Calculations with r2SCAN in the unnamed plane-wave code were made for one candidate after another, to find among 8 crystals that contain oxygen one with a cohesive energy of 7.38 eV/atom within 0.10 eV/atom.

Each candidate was listed with its mean atomic mass, which was known beforehand.

```
candidate         structure  mean atomic mass (u)
HfO2                   Pbca                  70.2
Ta2O5                  Cmmm                  63.1
Ba2TiO4              P4/mmm                  55.2
InGaZnO4                R3m                  44.8
BaZrO3     cubic perovskite                  55.3
MgO2H2                P-3m1                  11.7
Ta2O5                  Pmmn                  63.1
HfO2                 Pca2_1                  70.2
```

Earlier results for crystals that contain oxygen had shown that those with a higher mean atomic mass mostly had a higher cohesive energy. This guided the choice of candidates.

Calculation began with HfO2 (Pca2_1), whose cohesive energy came out at 7.80 eV/atom.

A result that high called for a lower mean atomic mass. The next candidate, Ta2O5 (Cmmm), with a mean atomic mass of 63.1 u, gave 7.38 eV/atom.

With this result, the crystal that had been sought was found after two runs.